Among 9 crystals of space group Fm-3m that contain oxygen, one with a density of states near the Fermi level of 0.277 states/eV per atom within 0.009 states/eV per atom is the goal. We compute the density of states near the Fermi level candidate by candidate with rSCAN in VASP. The structures we use had previously been relaxed with a different method, PBEsol. The known mean atomic mass of the candidates is collected in the following table.

| candidate | mean atomic mass (u) |
|---|---|
| BaSrRu2O6 | 52.31 |
| BaBiO3 | 78.86 |
| La2ScTiO6 | 46.66 |
| Ba2CuWO6 | 61.80 |
| SrRu2PbO6 | 59.30 |
| CuWPb2O6 | 75.78 |
| SrMn2PbO6 | 50.07 |
| LaYTi2O6 | 41.95 |
| La2ScRuO6 | 51.98 |

The choice follows a trend from earlier results for crystals of space group Fm-3m that contain oxygen: those with a higher mean atomic mass mostly have a lower density of states near the Fermi level.

A calculation for La2ScTiO6, the first candidate, yields 0.446 states/eV per atom.

That is too high, so the next candidate has a higher mean atomic mass: Ba2CuWO6, at 61.80 u. It gives 0.208 states/eV per atom.

From the last two results, a linear estimate places the target at a mean atomic mass of about 57.41 u. We choose SrRu2PbO6, whose mean atomic mass of 59.30 u is nearest, and obtain 0.255 states/eV per atom.

To raise the result, the next candidate is BaSrRu2O6, whose mean atomic mass of 52.31 u is lower. It gives 0.276 states/eV per atom.

This meets the target of 0.277 states/eV per atom, so this crystal is the one sought.